Which of the 10 crystals that contain tantalum has a density of states near the Fermi level of 0.57 states/eV per atom, to within 0.01 states/eV per atom? The density of states near the Fermi level is calculated for one candidate at a time with PBEsol in SIESTA. Structural relaxation was carried out separately, using r2SCAN, before the properties were calculated. The table below gives the known mean atomic mass of every candidate.

| candidate | mean atomic mass (u) |
|---|---|
| TaNb2CN2 (I4mm) | 67.8 |
| TiTa2NbN4 (Pmm2) | 69.8 |
| TaNbP2 (P3m1) | 84.0 |
| Ba2TaRuO6 (Fm-3m) | 65.3 |
| ZrTa2C3 (P-3m1) | 81.5 |
| ZrTa2MoC2 (P3m1) | 95.5 |
| TaRu6W (P4/mmm) | 121.4 |
| ZrTa2WSi4 (Pmm2) | 93.7 |
| Ta2NbN3 (P-6) | 82.8 |
| TaMo2Si5Ge (Cm) | 65.1 |

The search draws on a trend seen in earlier results for crystals that contain tantalum, where a higher mean atomic mass mostly comes with a higher density of states near the Fermi level.

For the first candidate, ZrTa2WSi4, the result is 0.41 states/eV per atom. Too low. The next choice is ZrTa2MoC2, whose mean atomic mass of 95.5 u is higher, and it yields 0.57 states/eV per atom. This is the crystal the search was looking for, so it ends here.